## Biaxial strain in the (0001) plane needed to reach a target minimum direct gap in ScAuO2 (P6_3/mmc)

Using AM05 in SIESTA, we determine at which biaxial strain in the (0001) plane the minimum direct gap of ScAuO2 (P6_3/mmc) comes to 2.08 eV, within 0.01 eV. Before these calculations, the structures had been relaxed with another method, PBEsol. Keep in mind that runs exist only for -1, -0.5, 0, +0.5 and +1 %, so the answer must be one of these settings.

Run one is made at 0 %. It gives 2.06 eV. Too low so far. A second point is needed to see the direction, and the run at -1 % gives 2.01 eV. From the last two runs, a linear estimate places the target at roughly +0.40 %. The next run is at +0.5 %, the closest available setting, and yields 2.08 eV. This is close enough to 2.08 eV to stop, after three runs in total.